**Screening arsenic-doped crystals that contain tellurium for a target substitution energy**

Which of 9 arsenic-doped crystals that contain tellurium has a substitution energy of 0.556 eV, to within 0.040 eV? To answer this, the substitution energy is calculated for one candidate at a time, with optB88-vdW in CP2K. For each candidate, the change in volume per atom is already known from previous calculations. These values are collected below.

```
candidate,crystal structure,defect,change in volume (%)
WMoTeSe3,Cm,"As-doped, cell of 24 atoms",-0.591
HfTeS,P3m1,"As-doped, cell of 27 atoms",0.375
W3MoTe4Se4,Pm,"As-doped, cell of 24 atoms",-3.373
Sn2TeS3,P3m1,"As-doped, cell of 24 atoms",-0.714
Sb2TeSe2,R3m,"As-doped, cell of 35 atoms",-0.660
Bi2Te3,R-3m,"As-doped, cell of 35 atoms",-1.710
WTeS,P-3m1,"As-doped, −2.25% biaxial strain in the (0001) plane, cell of 24 atoms",-1.523
Hf2TeSe2S,P3m1,"As-doped, cell of 24 atoms",-1.539
WTe2,P6_3/mmc,"As-doped, cell of 24 atoms",-1.773
```

For arsenic-doped crystals that contain tellurium, previous results indicate that the substitution energy is mostly higher where the change in volume per atom is larger. The search makes use of this when choosing the next crystal.

The search begins with As-doped Sb2TeSe2, for which the calculation gives 1.155 eV. Since the value exceeds the target, the next candidate should have a smaller change in volume per atom. This is As-doped Bi2Te3, at -1.710 %, which yields 1.059 eV. The result is above the target. We therefore move to a smaller change in volume per atom and take As-doped WTe2 (-1.773 %), which gives 0.560 eV. Since this agrees with 0.556 eV, the crystal sought has been found, after three runs.